Finding a crystal with a given maximum zone-centre phonon frequency without LO shift among crystals that contain arsenic

Which crystal has a maximum zone-centre phonon frequency without LO shift of 206.9 cm⁻¹, within 5.0 cm⁻¹? There are 12 crystals that contain arsenic to choose from. We calculate the maximum zone-centre phonon frequency without LO shift for one at a time, with WC in SIESTA 5.4.2. We already know the mean nearest-neighbour distance of every candidate from earlier calculations. The values are as follows.

```
candidate	mean nearest-neighbour distance (Å)
BaHg2As2 (I4/mmm)	2.945
Ni2AsBr (P-4m2)	2.312
GaIn3As3P (Pmm2)	2.560
AlAs (wurtzite)	2.471
In2SbAs (R3m)	2.703
In2AsP (R3m)	2.588
PdAs2 (Pa-3)	2.478
Sc2AgAsSe2 (I-4m2)	2.581
Ga4SbAs3 (Amm2)	2.491
AlIn2SbAs2 (Imm2)	2.568
NaCuAs (P6_3/mmc)	2.609
In2SbAs (P3m1)	2.704
```

Earlier results for crystals that contain arsenic show that those with a larger mean nearest-neighbour distance mostly have a lower maximum zone-centre phonon frequency without LO shift. We use this to choose the next candidate. For GaIn3As3P, the first candidate, we get 314.6 cm⁻¹. This is too high. So we pick a crystal with a larger mean nearest-neighbour distance: BaHg2As2, with 2.945 Å. It gives 158.0 cm⁻¹. We are too low. A crystal with a smaller mean nearest-neighbour distance should help. In2SbAs (P3m1) has 2.704 Å and gives 207.1 cm⁻¹. This matches the target of 206.9 cm⁻¹, so this crystal is the answer.